Runs with PBEsol in VASP determine at which biaxial strain in the (0001) plane the volume per atom of TiSiC2 (R3m) equals 11.671 Å³, within 0.030 Å³. Our setup supports runs at -0.75, 0, +0.75 and +1.5 % only.

Starting at 0 %, the calculation gives 11.594 Å³.

The value so far is too low. Since stretching a crystal usually gives it more volume, the search moves to +1.5 %, which gives 11.846 Å³.

From a linear estimate on the last two points, the target lies at about +0.46 %. The run at the nearest setting, +0.75 %, gives 11.720 Å³.

Both neighbouring settings, 0 % and +0.75 %, miss the tolerance, although their results lie on either side of the target of 11.671 Å³. Of the two, +0.75 % is closer, with 11.720 Å³. A linear estimate puts the target at about +0.46 %.